Search over biaxial strain in the (001) plane for a chosen in-plane stress of Ti3NbO8 (C222)

For Ti3NbO8 (C222), the biaxial strain in the (001) plane is sought at which the in-plane stress comes to −1.291 GPa (within 0.200 GPa). Calculations with PBE in Quantum ESPRESSO 7.5 were used for this. Runs can only be performed at the following settings: -1, -0.5, +0.5 and +1 %.

The first run, at +0.5 %, gives 0.930 GPa. The value so far is too high. Since more stretching needs more tensile stress, the next run uses −1 %, which gives −1.897 GPa.

From a straight line through the two most recent results, the target should be met near −0.68 %. The run was made at −0.5 %, the nearest possible setting, giving −0.944 GPa. The closest result is −0.944 GPa, obtained with −0.5 %, and it is still outside the tolerance. The target of −1.291 GPa lies between the results for −1 % and −0.5 %, which are neighbouring settings, so no further setting can be tried. Linear interpolation gives about −0.68 % as the point where the target would be reached.